We search for the pressure that brings the lattice parameter a of AlBAs2 (P-4m2) to 3.638 Å, allowing 0.005 Å, using PBE in ABINIT. Only the settings 0, 2, 4 and 6 GPa can be computed, and the search is restricted to them.

Starting from 0 GPa, the calculation returns 3.682 Å. So far the result is too high. It is known that pressure usually shortens the lattice parameters. This points to 4 GPa as the next setting, which yields 3.626 Å. Since the target falls between the values at 0 GPa and 4 GPa, the next run is at 2 GPa. The result is 3.653 Å. The search ends without a match. Settings 2 GPa and 4 GPa are neighbours, and their results enclose 3.638 Å, yet both fall outside the tolerance. Closest is 4 GPa at 3.626 Å. Linear interpolation puts the target near 3.1 GPa.